### Finding the strain along [001] under uniaxial stress that gives NiGe (Pnma) a chosen transverse strain

For NiGe (Pnma), we searched for the strain along [001] under uniaxial stress at which the transverse strain equals −0.62 % to within 0.06 %, using HSE06 as implemented in the unnamed plane-wave code. The setting can take only the values -2, -1, +1 and +2 %, and no other values were available for the calculations.

At +1 %, the first calculation yields −0.31 %. Our value is too high. We know that a crystal that is stretched in one direction usually shrinks across it, so the next setting to try is +2 %, and it yields −0.60 %. This is within the tolerance, so the search is complete.